The maximum atomic spin moment of KNaFeF4 (I4mm) depends on the pressure, and vdW-DF2 runs in SIESTA 5.4.2 are used to find where it reaches 3.455 μB, within 0.004 μB. The crystal structures were relaxed beforehand with a different method, PBEsol. Calculations can be performed at 0, 3, 6, 9 and 12 GPa only.

At 0 GPa, the first run yields 3.537 μB. With the first run at an end of the range and its value too high, only one direction is left to explore. The workflow continues with 3 GPa: 3.515 μB. The last two runs define a straight line that meets the target at about 11.2 GPa. The nearest possible setting, 12 GPa, yields 3.454 μB. This is within the tolerance of the target, and the search ends after three runs.